The minimum direct gap of GaAlN2 (P4/mmm) depends on the strain along [110] under uniaxial stress. The aim is a value of 3.462 eV, within 0.008 eV. The runs use HSE06@PBE in GPAW. A prior relaxation with PBEsol provided the structures for these calculations. Calculations are available only at -0.5, 0, +0.5 and +1 %.

A first calculation at 0 % yields 3.447 eV. This value is too low. One run does not show which way to go. A second run is therefore made at +0.5 %. It gives 3.375 eV.

The last change increased the distance to the target. The search switches to -0.5 %. The result is 3.466 eV. The result matches the target of 3.462 eV within the tolerance. No further run is needed.